Finding the share of Cd replaced by Hg that gives CdS (rock salt) a target reflectance at 589 nm

For CdS (rock salt), I need the share of Cd replaced by Hg that brings the reflectance at 589 nm to 19.60 %, within 0.50 %. The runs use mTASK in VASP 6.6.1. All structures had been relaxed with r2SCAN first. I can only run the calculation at 0, 25, 50, 75 and 100 %.

First run, at 50 %: 23.20 %. The result is too high. With only one point I do not know which way to move, so I run 100 %: 29.28 %. Drawing a straight line through the last two results, I expect the target at about 20 %. At 25 %, the nearest setting, the result is 21.14 %. The last two points, joined by a straight line, put the target near 11 %. Closest available: 0 %. It gives 19.66 %. That meets the target of 19.60 %, and I end the search.